## Dependence of the Poisson's ratio of CdTe (zinc blende) on share of Te replaced by Se

For CdTe (zinc blende), the aim is a Poisson's ratio of 0.349 within 0.001, reached by varying the share of Te replaced by Se. The runs use PBEsol in VASP 6.6.1. Calculations are available only at the settings 0, 25, 50, 75 and 100 %.

Starting at 75 %, the calculation returns 0.364.

The result lies above the target. Since one run alone does not indicate the direction, a second run follows at 50 %, giving 0.358.

The direction was correct but the change too small. A run further on, at 0 %, yields 0.349.

The target of 0.349 is thereby met within the tolerance, and the search ends after three runs.

All runs described above appear in the table below, in the order of their execution.

| share replaced (%) | Poisson's ratio |
|---|---|
| 75 | 0.364 |
| 50 | 0.358 |
| 0 | 0.349 |